A transverse speed of sound of 3.75 km/s, within 0.10 km/s, is wanted from one of 8 crystals that contain scandium. Calculations with PET-MAD-S 1.6 in UPET test the candidates one after another.

The table gives the known mean atomic mass of each candidate.

| candidate | structure | mean atomic mass (u) |
|---|---|---|
| ScGa2N3 | Cm | 38 |
| Sc3AlN4 | R-3m | 27 |
| ScHfVW2Mo | Cm | 123 |
| YSc5N6 | P2/m | 33 |
| ScBSe3 | I-4m2 | 59 |
| ScZn2Te3F | P-6m2 | 83 |
| Sc5GaN6 | C2/m | 32 |
| Sc3In2N5 | Immm | 43 |

In crystals that contain scandium, a higher mean atomic mass tends to come with a lower transverse speed of sound. Earlier results show this, and it steers the next pick.

The first calculation, for ScHfVW2Mo, gives a transverse speed of sound of 2.49 km/s.

That is too low. So we take a crystal with a lower mean atomic mass: ScZn2Te3F, at 83 u. It gives 1.58 km/s.

The rule of thumb failed for ScZn2Te3F. Its result is further from the target, so mean atomic mass is not the whole story. The search continues. Since the value is too low, the next candidate has a lower mean atomic mass. That is ScGa2N3, with 38 u. Its result is 3.78 km/s.

This crystal fits. No further candidate is needed.